A target maximum zone-centre phonon frequency without LO shift among crystals that contain yttrium

Among 10 crystals that contain yttrium, I looked for one with a maximum zone-centre phonon frequency without LO shift of 302.50 cm⁻¹, give or take 10.00 cm⁻¹. Each candidate was calculated separately with rVV10 in the unnamed plane-wave code. Here is the mean nearest-neighbour distance for each candidate, taken from earlier calculations:

```
candidate         mean nearest-neighbour distance (Å)
Y2Ge2Te5 (P-3m1)                                 3.03
Y2S3 (P-3m1)                                     2.74
YBr (P-3m1)                                      2.94
YPbI2N (P-6m2)                                   2.83
YCl (P-3m1)                                      2.79
YI (P-3m1)                                       3.14
YPbSbI2 (P-6m2)                                  3.21
Y2Ge2O5 (P-3m1)                                  2.32
Y2O3 (P-3m1)                                     2.29
YInP2 (P4/mmm)                                   2.82
```

Looking at earlier results for crystals that contain yttrium, those with a larger mean nearest-neighbour distance tend to have a lower maximum zone-centre phonon frequency without LO shift. I used that to pick candidates. Y2O3 comes first, at 490.63 cm⁻¹. Too high. Moving to a larger mean nearest-neighbour distance, the next candidate is YCl (2.79 Å), which gives 275.73 cm⁻¹. A straight-line fit to the last two points suggests a mean nearest-neighbour distance of about 2.73 Å. That makes Y2S3 (2.74 Å) the best remaining pick, and it comes out at 301.16 cm⁻¹. It's within the tolerance, so this is the one. Total: three runs.